Adjusting pressure to reach a target density for BaSrZr2O6 (P4/mmm)

PBE calculations in Quantum ESPRESSO are used to find the pressure at which BaSrZr2O6 (P4/mmm) has a density of 5.71 g/cm³, to within 0.01 g/cm³. The available settings are 0, 2, 4, 6 and 8 GPa, and no runs can be made at other values.

Starting at 0 GPa, the result is 5.64 g/cm³. So far the result is too low. Because pressure raises the density, the search moves to 2 GPa. The result there is 5.71 g/cm³. This is within the tolerance, so the search ends.